This section looks at the mean nearest-neighbour distance of NbWSe3S (P3m1). We look for the biaxial strain in the (0001) plane where it equals 2.5182 Å, within 0.0010 Å. All runs use PBE+D3(BJ) in GPAW. Only the following settings are possible for the runs: 0, +1, +2 and +3 %.

We begin with a run at +2 %. It gives 2.5323 Å. It is known that stretching a crystal usually moves its atoms apart. The current value is too high, so the next setting was +1 %. This run gave 2.5254 Å.

A linear estimate from the last two runs gives about 0.0 %. The closest setting we have is 0 %. The run there gives 2.5187 Å. That is close enough to the target of 2.5182 Å. The search stops here.

The table below lists all runs in the order they were made.

```
strain (%)  mean nearest-neighbour distance (Å)
2                                        2.5323
1                                        2.5254
0                                        2.5187
```